## Finding the share of S replaced by N that gives Cu3SbS4 (I-42m) the wanted lattice parameter a

Goal: find the share of S replaced by N at which Cu3SbS4 (I-42m) has a lattice parameter a of 5.244 Å, give or take 0.010 Å. Method: PBEsol in the unnamed code. For this check, the available settings are 0, 6.25, 12.5 and 25 %, so the answer has to come from one of those.

The first calculation, at 0 %, gives 5.339 Å. First run: an extreme setting, and the value is too high. There is nothing further out in that direction, so the search moves the other way. 12.5 % gives 5.223 Å.

Target is somewhere between 0 % and 12.5 %. Next run at 6.25 %: 5.279 Å. This search ends without a match. The target, 5.244 Å, falls between the results for the neighbouring settings 6.25 % and 12.5 %, and neither is close enough. 12.5 % comes nearest, with 5.223 Å. A linear estimate puts the target at roughly 10.2 %.

The table below lists every run so far, oldest first.

```
share replaced (%)  a (Å)
0                   5.339
12.5                5.223
6.25                5.279
```